Target: a formation energy of -2.6382 eV/atom, tolerance 0.0900 eV/atom, among 10 crystals that contain gallium. The calculations use r2SCAN in the unnamed code and treat one candidate at a time. The mean atomic mass of each candidate, known beforehand, appears below.

```
candidate	structure	mean atomic mass (u)
Ga2AsP	Pmn2_1	61.34
Al3Ga2InN6	Pm	34.94
GaAs	zinc blende	72.32
YGaIn2O6	R3	48.43
AlGaO3	R-3c	28.94
Ga5AsP3N	R3m	53.05
Ga7Sb3As4	R3m	82.36
YGaO3	P6_3cm	41.33
Al3GaIn2P6	P3m1	47.18
AlGaAsN	Pmm2	46.41
```

Earlier results for crystals that contain gallium show a trend: the mean atomic masses and formation energies mostly rise together. This trend steers the choice of the next candidate. For Ga2AsP, the first candidate, the calculation gives -0.4852 eV/atom. Since the value is too high, we choose Al3Ga2InN6, whose mean atomic mass is lower at 34.94 u. Its result is -0.9914 eV/atom. The result exceeds the target. We move to a lower mean atomic mass and pick AlGaO3 (28.94 u), which gives -2.5846 eV/atom. The result matches the target of -2.6382 eV/atom within the tolerance. This is the crystal the search looks for.